Among 10 crystals that contain titanium, one is sought whose density of states near the Fermi level equals 0.51 states/eV per atom to within 0.04 states/eV per atom. Candidates are calculated one by one with MS-B86bl in VASP.

Earlier calculations give the mean nearest-neighbour distance for every candidate. The values are as follows.

```
candidate	mean nearest-neighbour distance (Å)
TiN (zinc blende)	1.99
Ti2IrSi2 (P4/mbm)	2.46
TiGe (Cmcm)	2.57
TiAlCuRh (F-43m)	2.62
Ti3Cu4 (I4/mmm)	2.58
TiW (Fd-3m)	2.75
Ti2RuSi2 (P4/mbm)	2.46
TiB (Cmcm)	2.09
Ba2TiNbO6 (Fm-3m)	2.20
Ti4W5 (P-3m1)	2.63
```

The choice is guided by earlier results for crystals that contain titanium. In these, a larger mean nearest-neighbour distance mostly accompanies a higher density of states near the Fermi level.

TiW is calculated first and gives a density of states near the Fermi level of 1.49 states/eV per atom. This is too high, so a crystal with a smaller mean nearest-neighbour distance is next: TiB, with 2.09 Å. It gives 0.49 states/eV per atom. The search is complete. This crystal is the one that was looked for.